We searched for the biaxial strain in the (001) plane that brings the mean nearest-neighbour distance of PdSe (P4_2/m) to 2.4451 Å within 0.0020 Å, using PET-OMAD-S in UPET. The calculations are limited to -3, -1.5, 0, +1.5 and +3 %.

The first run, at 0 %, gives 2.4314 Å. The current value is too low. Stretching a crystal usually moves its atoms apart, so +3 % is the next choice, and it gives 2.4463 Å. The target, 2.4451 Å, is met within tolerance, and the search ends. By interpolation, the value 2.4451 Å itself lies at about +2.76 %.